The task was to identify which of 13 crystals of three elements has a longitudinal speed of sound of 2.628 km/s within 0.200 km/s. The longitudinal speed of sound was computed successively for individual candidates with SevenNet-l3i5 in SevenNet 0.13.0.

Below, each candidate is listed together with its known mean atomic mass.

| candidate | structure | mean atomic mass (u) |
|---|---|---|
| HfMoN2 | C2/m | 76 |
| Hg4TeSe3 | P3m1 | 146 |
| CaSn2Pb | P4/mmm | 121 |
| Zr2HfN3 | Immm | 67 |
| Fe2CoNi | Pmma | 57 |
| SnSiO4 | Cmmm | 35 |
| TiMoN2 | Pmm2 | 43 |
| Bi2TeC | Cm | 139 |
| Ru2SiAs | Heusler | 76 |
| CoNiPt6 | P4/mmm | 161 |
| TiGeO3 | cubic perovskite | 34 |
| Ni2CuSn3 | R-3c | 90 |
| MgAgF3 | cubic perovskite | 38 |

For crystals of three elements, earlier results indicate that the longitudinal speed of sound is mostly lower where the mean atomic mass is higher. The search made use of this relation. The search started with TiGeO3, whose longitudinal speed of sound comes out as 8.069 km/s. To lower the result, we selected a crystal with a higher mean atomic mass: Hg4TeSe3, at 146 u. Its calculation yields 2.667 km/s. This crystal thus satisfies the target of 2.628 km/s within the tolerance and is the one sought.